### Matching a given effective electron mass among crystals of space group P3m1

The aim is to find which of 16 crystals of space group P3m1 has an effective electron mass of 0.48 mₑ, within 0.04 mₑ. The effective electron mass is calculated for one candidate at a time with LDA (VWN) in FLEUR. Before these calculations, the structures had been relaxed with PBEsol. The table below lists the band gap of each candidate as obtained in earlier calculations.

| candidate | band gap (eV) |
|---|---|
| ScAlGaN3 | 1.2 |
| ZnBeS2 | 2.9 |
| Al2InN3 | 1.2 |
| Zn2TeSe | 0.4 |
| GaInN2 | 0.4 |
| MgCd2S3 | 1.4 |
| ScGaN2 | 2.2 |
| GaAlP2 | 1.4 |
| LaScO3 | 3.5 |
| ScAl2N3 | 2.8 |
| Al3As2P | 1.3 |
| YAlO3 | 2.9 |
| Al2CS | 1.6 |
| MgZnSe2 | 1.5 |
| Zn5PbS6 | 0.5 |
| ZnCd2S3 | 1.0 |

For crystals of space group P3m1, a larger band gap has in earlier results usually been accompanied by a larger effective electron mass. The next candidate was selected accordingly.

1. The search begins with GaAlP2, which gives 0.28 mₑ.
2. Since the result is too low, ScGaN2 is chosen next for its larger band gap of 2.2 eV. Its calculated value is 0.22 mₑ.
3. The result for ScGaN2 moved away from the target, contrary to the rule of thumb, so the band gap does not alone determine the outcome. The search continues. Since the result is too low, ZnBeS2 is chosen next for its larger band gap of 2.9 eV. Its calculated value is 0.46 mₑ.

This crystal is therefore the one sought.